Search over share of Co replaced by Ni for a target longitudinal speed of sound in CoSi2 (fluorite)

Calculations with PET-OMAD-S in UPET serve to locate the share of Co replaced by Ni at which CoSi2 (fluorite) reaches a longitudinal speed of sound of 7.765 km/s, within 0.050 km/s. The available settings were limited to 0, 25, 50, 75 and 100 %.

With the setting at 50 %, the first result is 7.429 km/s.

This is too low, and one run does not show which way to go, so a second run is made at 25 %. It gives 7.591 km/s.

Moving in the right direction but falling short, the search continues at 0 %, which gives 7.756 km/s.

Here the target of 7.765 km/s is met within the tolerance, after three runs in total.